Which of 13 crystals of 5 elements has an effective electron mass of 1.519 mₑ, within 0.100 mₑ? We answer this by calculating candidates one by one with rVV10 in the unnamed plane-wave code. We begin from the band gap of each candidate, known from earlier calculations and shown in the table below.

\begin{tabular}{lr}
\hline
candidate & band gap (eV) \\
\hline
Au2C2SN2O (Pm) & 1.554 \\
HgH4C3NCl2 (P-1) & 2.522 \\
ZnH10C10Br4N2 (P2\_1/c) & 1.655 \\
ScGeSnSbSe5 (P3m1) & 0.509 \\
TeH5C9ClO (P-1) & 0.780 \\
PtH12C12N2Cl4 (P-1) & 0.917 \\
ZnH10C10I4N2 (P2\_1/c) & 1.094 \\
ScGeSnSbS5 (P3m1) & 0.670 \\
ZnAlGaSiAs4 (I-4) & 0.657 \\
NiH12C12N2Cl4 (P-1) & 0.591 \\
PdH12C12N2Cl4 (P-1) & 1.169 \\
HgH4C3Br2N (P-1) & 2.247 \\
Ge2SnPbSe3S (Cm) & 0.732 \\
\hline
\end{tabular}

The choice is guided by a trend seen in earlier results for crystals of 5 elements: a larger band gap mostly comes with a larger effective electron mass.

The first candidate is PtH12C12N2Cl4, and its effective electron mass comes out as 0.917 mₑ. This is too low, so we turn to a crystal with a larger band gap: PdH12C12N2Cl4, with 1.169 eV. It gives 1.021 mₑ. From a linear estimate based on the last two candidates, a band gap of about 2.376 eV should meet the target. The nearest remaining crystal is HgH4C3Br2N, with 2.247 eV, and its result is 1.144 mₑ. That falls short, so a crystal with a larger band gap is next. For HgH4C3NCl2, with a band gap of 2.522 eV, we find 1.527 mₑ. This is the crystal that was sought, so the search ends here.